To answer at which pressure the volume per atom of AlCd3Ni3As (Pmm2) reaches 15.8 Å³ within 0.1 Å³, runs with PBE in CP2K are carried out. Within this work, runs are possible at 0, 2.5, 5 and 7.5 GPa and at no other settings.

At 0 GPa, the first run yields 16.2 Å³. It is known that pressure lowers the volume per atom. With the present value too high, the next run therefore uses 5 GPa, which yields 15.4 Å³. From a straight line through the last two points, about 2.5 GPa should reach the target. Running at the nearest setting, 2.5 GPa, gives 15.8 Å³. This is within the tolerance, so the search ends here.